Finding a crystal with a given density among crystals that contain zinc

Using PET-MAD-S 1.6+D3(BJ) in UPET, I calculate the density of 12 crystals that contain zinc one at a time until one reaches 5.0 g/cm³ within 0.1 g/cm³. I start from the known mean atomic mass of the candidates, listed here.

```json
[
  {"candidate": "ZnN2O6 (Pa-3)", "mean atomic mass (u)": 21.0},
  {"candidate": "MgZnH2F2 (Cmmm)", "mean atomic mass (u)": 21.6},
  {"candidate": "Mg3ZnSeS3 (Pm)", "mean atomic mass (u)": 39.2},
  {"candidate": "ZnMoN2 (P6_3/mmc)", "mean atomic mass (u)": 47.3},
  {"candidate": "ZnHgS2 (R3m)", "mean atomic mass (u)": 82.5},
  {"candidate": "Zn3HgS4 (Pm)", "mean atomic mass (u)": 65.6},
  {"candidate": "ZnS (P6_3/mmc)", "mean atomic mass (u)": 48.7},
  {"candidate": "ZnSiO3 (C2/m)", "mean atomic mass (u)": 28.3},
  {"candidate": "ZnCd2SeS2 (Imm2)", "mean atomic mass (u)": 72.2},
  {"candidate": "Na4ZnCdS4 (I222)", "mean atomic mass (u)": 39.8},
  {"candidate": "MgZnCd4Te6 (Cm)", "mean atomic mass (u)": 108.7},
  {"candidate": "ZnCd5Se6 (R3)", "mean atomic mass (u)": 91.8}
]
```

Earlier results for crystals that contain zinc show that those with a higher mean atomic mass mostly have a higher density. I use this to choose the next candidate.

The first candidate is ZnS, with a density of 3.7 g/cm³.

The result is below the target. Next is ZnCd2SeS2, with a higher mean atomic mass of 72.2 u, which gives 5.0 g/cm³.

This is the crystal I was looking for, so the search ends here.